I want to know at which biaxial strain in the (0001) plane the mean nearest-neighbour distance of AlIn4As2P3 (R3m) comes to 2.532 Å, within 0.001 Å. To find out, I run MACE-MPA-0 calculations in MACE 0.3.16. The settings at which I am able to carry out runs are -2.4, -1.6, -0.8 and 0 %.

A run at −2.4 % comes first, and it yields 2.517 Å. My result is too low at this point. Since stretching a crystal usually moves its atoms apart, the next setting should be −1.6 %. It gives 2.525 Å. Fitting a straight line through the two latest runs, I estimate −0.90 %. At −0.8 %, the closest setting available, the value is 2.532 Å. With this I have reached 2.532 Å within the tolerance, after three runs in all.